# The band gap across crystals of four elements and the choice of a candidate

In this protocol the band gap of 10 crystals of four elements is calculated one crystal after the other with r2SCAN in VASP until one of them reaches 2.20 eV within 0.10 eV.

The candidates are listed below together with their mean atomic mass, which is known beforehand.

<table>
<tr><th>candidate</th><th>structure</th><th>mean atomic mass (u)</th></tr>
<tr><td>HfTiSn2O6</td><td>Fm-3m</td><td>55.98</td></tr>
<tr><td>In5SbAs2P2</td><td>R3m</td><td>90.77</td></tr>
<tr><td>Ta2Mo2Si5Ge3</td><td>Amm2</td><td>76.01</td></tr>
<tr><td>LaAl2BiO6</td><td>Imm2</td><td>49.78</td></tr>
<tr><td>Si6Ge3Sn3N16</td><td>P1</td><td>34.52</td></tr>
<tr><td>CdCu2SnSe4</td><td>Ama2</td><td>84.26</td></tr>
<tr><td>ZnBeSi2As4</td><td>I-42m</td><td>53.78</td></tr>
<tr><td>Hf3Mo3C2N4</td><td>P-3m1</td><td>75.28</td></tr>
<tr><td>Mg4ZnSe2S3</td><td>Imm2</td><td>41.67</td></tr>
<tr><td>NbVCN</td><td>Pmm2</td><td>42.47</td></tr>
</table>

Among crystals of four elements, a higher mean atomic mass has in earlier results mostly gone together with a smaller band gap. The search uses this to decide which candidate to try.

1. For Mg4ZnSe2S3, with which the search opens, the result is 3.15 eV.
2. This is too high, so the next candidate should have a higher mean atomic mass. We choose HfTiSn2O6, whose mean atomic mass is 55.98 u, and obtain 2.16 eV.

The crystal therefore matches the target within the tolerance and is the one the search was looking for.